**Setting the volume per atom of TiMoSi4 (Amm2) through the biaxial strain in the (100) plane**

Here is the question. At which biaxial strain in the (100) plane does the volume per atom of TiMoSi4 (Amm2) reach 14.34 Å³, within 0.02 Å³? We answer it with SevenNet-l3i5 calculations in SevenNet. Nothing between the listed points is computed. The available settings are -2.4, -1.2, 0, +1.2 and +2.4 %.

The first run is at 0 %. It gives 14.25 Å³.
The value came out too low. What we know is that stretching a crystal usually gives it more volume. So +1.2 % is the sensible next step. It gives 14.35 Å³.
That result falls inside the tolerance. The search ends here, with two runs in total.